**Search over biaxial strain in its plane for a chosen film height of GeSe (single layer)**

Target: a film height of 2.58 Å for GeSe (single layer), within 0.01 Å. Calculations with PBE in VASP search over biaxial strain in its plane. Available settings for runs: -2, -1, 0, +1 and +2 %, and none in between.

At 0 %, the result is 2.61 Å. One run cannot tell which way lowers the value. A run at -1 % gives 2.64 Å. A straight line through the last two runs reaches the target at about +1.0 %. The nearest available setting, +1 %, gives 2.58 Å. That meets the target of 2.58 Å within tolerance. The search stops here, after three runs.